This section identifies a crystal among 10 films that contain magnesium whose electron affinity equals 4.35 eV within 0.04 eV. Each candidate is calculated in turn with PBEsol in GPAW.

Earlier calculations provide the band gap of each candidate, listed in the following table.

```
candidate           crystal structure                    film  band gap (eV)
MgHf2O5(001)                     Cmcm                  15.5 Å           3.70
MgCdS2(11-20)                       –   8 Å, S at the surface           2.37
MgCdTeS(11-20)                      –  8 Å, Te at the surface           1.34
Mg2ZnSnO4(110)                      –  8 Å, Sn at the surface           1.84
Mg3H2Cl4(100)                  I4/mmm                  14.6 Å           3.95
MgSiAs2(110)                    I-42d                  12.6 Å           0.94
Mg5Zn5Se6O4(11-20)                  –  10 Å, O at the surface           1.73
MgWO4(110)                   I4_1/amd                   9.5 Å           3.89
MgZn2SeS2(11-20)                 P3m1                   5.9 Å           2.50
MgCdSe2(110)                    I-42d                   4.2 Å           2.43
```

The choice of candidates follows a trend seen in earlier results for films that contain magnesium. In these, a larger band gap usually comes with a smaller electron affinity.

We start with MgZn2SeS2(11-20) and obtain an electron affinity of 3.44 eV.

Since the result is too low, the next candidate has a smaller band gap. MgCdTeS(11-20) (1.34 eV) gives 3.75 eV.

A smaller band gap should raise the result, so we calculate MgSiAs2(110), with 0.94 eV, and find 4.33 eV.

The crystal thus meets the target of 4.35 eV, and no further candidate is needed.